Among 13 crystals of three elements, the search looks for a longitudinal speed of sound of 6.520 km/s, allowing 0.100 km/s. Each candidate is calculated separately with SevenNet-l3i5 in SevenNet. Known values of the volume per atom, from previous calculations, for all candidates:

| candidate | structure | volume per atom (Å³) |
|---|---|---|
| Zr2HfN3 | C2/c | 12.06 |
| AlInTe2 | R-3m | 29.33 |
| LiGaSe2 | Ima2 | 24.02 |
| Ti7NbN8 | C2/m | 9.79 |
| Hf3TiN4 | Pm-3m | 11.25 |
| Ti2RuMo | P4/mmm | 15.14 |
| GaBiO3 | C2/m | 13.82 |
| Zn3Te2S | I-4m2 | 26.30 |
| Si3SnC2 | P321 | 14.92 |
| Mn6AlIn | Pm-3 | 12.51 |
| MgZnO2 | Pmc2_1 | 12.34 |
| MnAlFe2 | Heusler | 11.46 |
| Pb2TeS | P4/mmm | 31.52 |

The search is guided by earlier results for crystals of three elements, in which a larger volume per atom mostly came with a lower longitudinal speed of sound. The first candidate is Zr2HfN3. Its longitudinal speed of sound comes out as 6.687 km/s. Since the value is above the target, the search moves to a larger volume per atom. Mn6AlIn, at 12.51 Å³, yields 5.091 km/s. The value is too low. The candidate MgZnO2 has a smaller volume per atom, 12.34 Å³, and its result is 6.554 km/s. With this result inside the tolerance, the crystal is identified and the search is complete after three runs.